### Matching a required Fermi velocity across crystals of two elements

Which of the 9 crystals of two elements has a Fermi velocity of 3.950 ×10⁵ m/s, within 0.300 ×10⁵ m/s? To answer this, candidates were calculated one after another with PBEsol in SIESTA. Prior calculations have established the volume per atom of all the candidates, and we summarise them as follows.

\begin{tabular}{lr}
\hline
candidate & volume per atom (Å³) \\
\hline
TaC (R-3m) & 13.4 \\
ZrHf (CsCl type) & 21.6 \\
Ag3Au (I4/mmm) & 17.0 \\
GaPb (C2/m) & 24.6 \\
CuPt3 (Pmmm) & 14.3 \\
WS3 (ReO3 type) & 25.0 \\
AlCo3 (Cu3Au type) & 11.1 \\
InNi (WC type) & 15.6 \\
FePd (R-3m) & 13.3 \\
\hline
\end{tabular}

For crystals of two elements, previous calculations indicate that those with a larger volume per atom mostly also have a higher Fermi velocity, and the next candidate was chosen on this basis. WS3 was calculated first, with a Fermi velocity of 5.597 ×10⁵ m/s. Since the value was too high, ZrHf was calculated next, its volume per atom of 21.6 Å³ being smaller. The result was 3.917 ×10⁵ m/s. This crystal thus satisfies the target of 3.950 ×10⁵ m/s and concludes the search.